At what share of Hf replaced by Zr does the lattice parameter a of ScHf4AlN2 (P-6m2) come to 3.225 Å within 0.002 Å? I determined this with PBEsol calculations in GPAW. The available runs cover 0, 25, 50, 75 and 100 % and nothing in between.

The run at 25 % comes out at 3.204 Å.
Since the result is too low and one point gives no direction, I add a run at 0 %. It gives 3.194 Å.
A linear estimate gives about 77 %. The nearest available setting is 75 %, and there the value is 3.225 Å.
This lies close enough to the target of 3.225 Å, and I stopped after three runs.

For reference, here are all the runs from this entry, in the order they were made.

| share replaced (%) | a (Å) |
|---|---|
| 25 | 3.204 |
| 0 | 3.194 |
| 75 | 3.225 |